## Elastic constant C11 among crystals of three elements

Target: elastic constant C11 of 89.8 GPa, tolerance 10.0 GPa, among 10 crystals of three elements. Elastic constant C11 is computed per candidate, using PBEsol in Quantum ESPRESSO 7.5.

Volume per atom of the candidates, from earlier calculations:

| candidate | structure | volume per atom (Å³) |
|---|---|---|
| Hf3CuN4 | Pm-3m | 10.999 |
| NaMoO2 | R-3m | 10.181 |
| CaSiN2 | I-42d | 11.895 |
| CoSiGe | half-Heusler | 13.448 |
| LiSbSe2 | R-3m | 22.377 |
| ScPd2Sn | Heusler | 17.091 |
| Co3PdSi4 | R3 | 11.366 |
| AlIn2P3 | I-4m2 | 23.546 |
| Al3GaSb4 | P-4m2 | 28.958 |
| KNaTe | P4/nmm | 33.948 |

Among crystals of three elements, earlier results link a larger volume per atom to a lower elastic constant C11 in most cases. The search uses this to pick the next candidate.

1. The first crystal calculated is AlIn2P3, with an elastic constant C11 of 129.0 GPa.
2. The result is above target, so Al3GaSb4, with a larger volume per atom of 28.958 Å³, is next. It gives 99.0 GPa.

This crystal is the one the search was looking for.